**Biaxial strain in the (001) plane needed for a chosen mean nearest-neighbour distance in CoNi7 (Fm-3m)**

We look for the biaxial strain in the (001) plane at which CoNi7 (Fm-3m) has a mean nearest-neighbour distance of 2.409 Å. A deviation of up to 0.002 Å is accepted. Each run is an LDA calculation with Quantum ESPRESSO 7.5. Runs can be done at -1.5, -1, -0.5 and 0 % and nowhere else. Any answer has to come from one of these settings.

At 0 %, the first calculation gives 2.421 Å.
The last result is too high. The relevant physics is that stretching a crystal usually moves its atoms apart. -0.5 % lies on the side this suggests. Its result is 2.409 Å.
This matches 2.409 Å within the tolerance. No further runs are needed.